For LiCoO2 (R-3m), the strain along [0001] under uniaxial stress is sought at which the density comes to 5.075 g/cm³ (within 0.010 g/cm³). The runs use PBEsol in VASP 6.6.1. Runs are possible only at the following settings: 0, +1.5, +3 and +4.5 %.

The first run, at 0 %, gives 5.149 g/cm³. +1.5 % is chosen next, because the value is too high and stretching a crystal usually lowers its density. It gives 5.096 g/cm³. The last step went the right way but not far enough. The next run, at +3 %, gives 5.042 g/cm³. No setting meets the target. +1.5 % and +3 % are neighbours whose results bracket 5.075 g/cm³, but neither lies within the tolerance. The closer is +1.5 %, with 5.096 g/cm³. A straight line between the two reaches 5.075 g/cm³ at about +2.1 %.